# Progress report: searching crystals of space group R3 that contain oxygen for a chosen Young's modulus

Which of the 9 crystals of space group R3 that contain oxygen reaches a Young's modulus of 275 GPa, within 7 GPa? We answer this by calculating candidates one at a time with SevenNet-l3i5 in SevenNet. The table below lists the mean nearest-neighbour distance of each candidate, taken from earlier calculations.

| candidate | mean nearest-neighbour distance (Å) |
|---|---|
| MgZnGe2O6 | 1.924 |
| NaAgBi2O6 | 2.196 |
| VAl6GaO12 | 1.886 |
| LuAl2GaO6 | 1.933 |
| LiTa2AuO6 | 2.025 |
| ScAl3O6 | 1.901 |
| Zn2GeSnO6 | 1.968 |
| Ti2RuBiO6 | 2.029 |
| TiAl3O6 | 1.896 |

We let earlier results guide the search. For crystals of space group R3 that contain oxygen, those with a larger mean nearest-neighbour distance have mostly shown a lower Young's modulus.

The search begins with Ti2RuBiO6, with a Young's modulus of 101 GPa.

The target lies higher, so we went to a crystal with a smaller mean nearest-neighbour distance: VAl6GaO12, at 1.886 Å, which gives 288 GPa.

A straight line through the last two results puts the target at a mean nearest-neighbour distance of about 1.896 Å. Of the remaining candidates, TiAl3O6 (1.896 Å) comes nearest, and it gives 277 GPa.

This crystal is the one we were looking for, so the search stops here.